Finding the biaxial strain in its plane at which SnO (single layer) reaches a set ionisation energy

For SnO (single layer), the biaxial strain in its plane is sought that brings the ionisation energy to 5.14 eV, within 0.02 eV, using PBEsol calculations in SIESTA 5.4.2. Only the settings 0, +1.5, +3 and +6 % can be computed.

Run one, at +6 %: 4.79 eV. Starting from an end of the range gave a value that was too low. All remaining settings lie on one side, and +1.5 % is next. The result is 5.09 eV.

The step helped but did not reach the target. A run further on, at 0 %, yields 5.20 eV. The settings 0 % and +1.5 % are neighbours, and the target of 5.14 eV falls between their results. Neither is within tolerance. The best available is +1.5 %, with 5.09 eV. Interpolation between the two suggests about +0.8 %.